# A wanted density for ScMn6Si3Sn3 (P-6m2), reached by changing the biaxial strain in the (0001) plane

The density of ScMn6Si3Sn3 (P-6m2) should reach 6.71 g/cm³ within 0.02 g/cm³. The biaxial strain in the (0001) plane is varied to find the point. Method: PET-OMat-S, program: UPET 0.3.1. Calculations can be done for -1.2, 0, +1.2 and +2.4 % and for no other settings.

The first run is at 0 %. It gives 6.83 g/cm³.

Stretching a crystal usually lowers its density. The value so far is too high. So +1.2 % is tried next. It gives 6.71 g/cm³.

The value is within the tolerance. The target was 6.71 g/cm³. Runs made: two runs.